The task is to find, among 10 crystals of three elements, a crystal with a volume per atom of 20.4 Å³, give or take 0.5 Å³. Calculations with PBE, carried out in VASP 6.6.1, are made for one candidate after another.

Each candidate's mean atomic mass, known beforehand, appears in the table that follows.

```
candidate	mean atomic mass (u)
Si3GeC4 (Cm)	25.6
CoSnH3 (Cmcm)	36.1
Al5GaN6 (R3)	24.1
La2Ni7As4 (Pmn2_1)	76.0
In8AsP7 (Cm)	75.6
GeCO4 (Cc)	24.8
ErNiSi4 (Pbam)	56.4
InCdAg2 (Pmm2)	110.7
Na2Ti3Cl8 (R-3m)	36.4
DyGa9Fe3 (C2/m)	73.7
```

Since earlier results for crystals of three elements show that a higher mean atomic mass mostly goes with a larger volume per atom, the mean atomic mass of each candidate serves as a guide in choosing which one to try.

The first candidate is GeCO4, and its volume per atom comes out as 12.7 Å³. The result falls short of the target. We therefore choose ErNiSi4, with its higher mean atomic mass of 56.4 u, and the calculation gives 17.4 Å³. A straight line through the last two results puts the target at a mean atomic mass of about 76.6 u. Of the candidates left, La2Ni7As4 comes nearest, at 76.0 u, and it gives 15.6 Å³. The calculation for La2Ni7As4 goes against the rule of thumb, since the result moved away from the target. Other factors besides the mean atomic mass matter, but we continue the search. Because the last value is too low, the next candidate should have a higher mean atomic mass. InCdAg2, at 110.7 u, is chosen and yields 20.2 Å³. This is within the tolerance around the target of 20.4 Å³, so the crystal sought has been found.